Goal of this search: a band gap of 1.79 eV for AlGaInN3 (P3m1), with a tolerance of 0.01 eV. The setting varied is biaxial strain in the (0001) plane. Calculations use HSE06@PBE in GPAW. All structures come from an earlier relaxation with PBEsol. Each run must use one of the listed settings. These are -1.5, -0.75, 0, +0.75 and +1.5 %.

At 0 %, the first run gives 1.86 eV.

The result is too high. One run says nothing about direction. So +1.5 % is tried. The result is 1.89 eV.

The result moved away from the target. Next is -0.75 %, on the other side. It gives 1.83 eV.

A straight line through the last two runs reaches the target near -2.25 %. The closest available setting is -1.5 %. It gives 1.79 eV.

It meets the tolerance. In total the search took four runs.